At which biaxial strain in the (10-10) plane does SiC (P3m1) have an in-plane stress of 3.7 GPa, within 0.8 GPa? We answer this question with PBE calculations in VASP 6.6.1. For this question, the available settings are -1.5, -0.75, +0.75 and +1.5 %, and we cannot compute any values in between.

We start at +1.5 % and obtain 7.6 GPa. The current value is too high, and more stretching needs more tensile stress. The next setting is therefore −0.75 %. It returns −4.1 GPa. A straight line through the last two runs reaches the target at about +0.75 %. The nearest available setting is +0.75 %, which gives 3.9 GPa. The result falls within the tolerance, so no further run is needed.

To keep track of the steps, the table below sets out every run in the order in which it happens.

| strain (%) | in-plane stress (GPa) |
|---|---|
| 1.5 | 7.6 |
| −0.75 | −4.1 |
| 0.75 | 3.9 |